We look for a crystal with a maximum zone-centre phonon frequency without LO shift of 391 cm⁻¹, give or take 20 cm⁻¹, among 11 crystals that contain lead. The maximum zone-centre phonon frequency without LO shift is computed for one candidate after another, with MACE-MPA-0 in MACE 0.3.16. From earlier calculations, the volume per atom is already known for every candidate:

```
candidate,volume per atom (Å³)
BaZr2PbS6 (P4/mmm),25.341
TaInPb2O6 (P4/mmm),14.308
ZnPbCl6 (R-3),26.197
SrZrSnPbO6 (I-4),14.173
NaPb (P4/mmm),29.196
SnPbTe2 (R-3m),34.137
In2PbO4 (Cc),19.451
CdPb3Te4 (R-3m),33.594
K2MgPbO4 (F-43m),24.055
Mg2ZnPbTe4 (R3m),36.341
Pb2SO (R-3m),22.227
```

In earlier results for crystals that contain lead, the ones whose volume per atom is larger mostly have a maximum zone-centre phonon frequency without LO shift that is lower, so the volume per atom is a useful guide here.

The first candidate is In2PbO4, and its maximum zone-centre phonon frequency without LO shift comes out as 596 cm⁻¹. Being too high, this points towards a larger volume per atom. The candidate BaZr2PbS6, with a volume per atom of 25.341 Å³, gives 392 cm⁻¹. So this is the one, and no further candidates need checking.